The aim is to find which of 9 crystals that contain aluminium has a minimum direct gap of 0.982 eV, within 0.200 eV. The minimum direct gap is calculated for one candidate at a time with HSEsol in VASP. Structural relaxation had been carried out beforehand with PBEsol.

The table lists the mean atomic mass of the candidates, which is already available.

```
candidate          mean atomic mass (u)
ScZnAlO4 (R3m)                    28.76
Al2AsPO8 (I-4)                    23.99
YAlN2 (P4/mmm)                    35.98
Al4Ga4As5P3 (Pm)                  53.40
AlInTe2 (Pnma)                    99.25
Al6SbAs5 (Cm)                     54.86
LaAlO3 (P-6m2)                    42.78
MgZnAl4O8 (F-43m)                 23.26
AlInSbP (Pmm2)                    73.63
```

Earlier results for crystals that contain aluminium show that those with a higher mean atomic mass mostly have a smaller minimum direct gap. This was used to guide the choice.

1. The first candidate is Al4Ga4As5P3, with a minimum direct gap of 1.813 eV.
2. The value is above the target, and Al6SbAs5, with a higher mean atomic mass of 54.86 u, is tried next. It gives 1.766 eV.
3. Since the value is too high, the next candidate should have a higher mean atomic mass. AlInSbP (73.63 u) is chosen and gives 0.873 eV.

This crystal is therefore the one that was looked for.